This section looks for the share of Sn replaced by Si at which the volume per atom of Ge11Sn5 (Pm) comes to 24.534 Å³ (to within 0.200 Å³). The calculations use r2SCAN+rVV10 in VASP 6.6.1. Runs are possible at 0, 40, 60, 80 and 100 % and at no other settings.

Starting at 60 %, we obtain 23.588 Å³. This is below the target. With only one result, the direction is not yet known, so a second run at 100 % is needed. It yields 21.793 Å³. From the last two runs, a linear estimate places the target near 39 %. The run at 40 %, the nearest available, yields 24.526 Å³. Since this is close enough to 24.534 Å³, the search ends at this point.